Here we search 12 crystals that contain oxygen for an elastic constant C44 of 59.0 GPa within 4.0 GPa. We run optB88-vdW calculations in SIESTA 5.4.2, one candidate after the other.

The table below lists the volume per atom of each candidate, taken from earlier calculations.

```
candidate                  volume per atom (Å³)
Ba2ZrPbO6 (Fm-3m)                        15.747
HfSO (P2_13)                             15.401
CuSnO2 (P4mm)                            15.410
WMoO4 (P-6m2)                            11.463
ReTcO6 (P4/mmm)                          13.459
BaTaO3 (cubic perovskite)                13.938
TiO2 (P4_2/mnm)                          10.608
Li5AgSO2 (P4/mmm)                        13.616
GeO2 (P4_2/mnm)                           9.938
Mg4SiSnO8 (F-43m)                        10.807
SrO (rock salt)                          17.344
Ba2TiPbO6 (Fm-3m)                        14.686
```

Earlier results for crystals that contain oxygen show that those with a larger volume per atom mostly have a lower elastic constant C44. We use this to guide the choice. We start with Ba2ZrPbO6. Its elastic constant C44 is 71.8 GPa. To bring the result down, we pick a crystal with a larger volume per atom, namely SrO at 17.344 Å³. The calculation gives 57.0 GPa. This crystal meets the target of 59.0 GPa within the tolerance, so it is the one we were looking for. The search took two runs.